At which share of Te replaced by S does the lattice parameter a of Hg4Te3Se (Pmm2) come to 4.1734 Å, within a tolerance of 0.0200 Å? Calculations with LDA, carried out in CP2K 2026.2, are used to answer this. Runs were possible at 0, 33.3, 66.7 and 100 % only, and the discussion below is confined to these settings.

At 66.7 %, the initial calculation yields a value of 4.2804 Å.

As the value exceeds the target and the direction of change is not yet known, a second run is carried out at 100 %. It gives 4.1671 Å.

This meets the target: at 100 %, the value is 4.1671 Å, after two runs in total.